# Worked example: finding the strain along [1-100] under uniaxial stress at which AlGa2P3 (P3m1) reaches a chosen mean nearest-neighbour distance

In this exercise we ask at which strain along [1-100] under uniaxial stress the mean nearest-neighbour distance of AlGa2P3 (P3m1) reaches 2.3931 Å, within 0.0006 Å. We answer it with PBE calculations in GPAW. Only the settings -2.4, -1.2, 0, +1.2 and +2.4 % are open to us, so we work with these.

Our first try is at 0 %, and it comes out at 2.3919 Å.

So far the result is too low. Here it helps that stretching a crystal usually moves its atoms apart. Following that, we move to +2.4 %, which gives 2.3949 Å.

Using a linear estimate through the last two points gives about +1.0 %. The nearest setting is +1.2 %, and there the value is 2.3934 Å.

This meets the target of 2.3931 Å within the tolerance, which took three runs in all.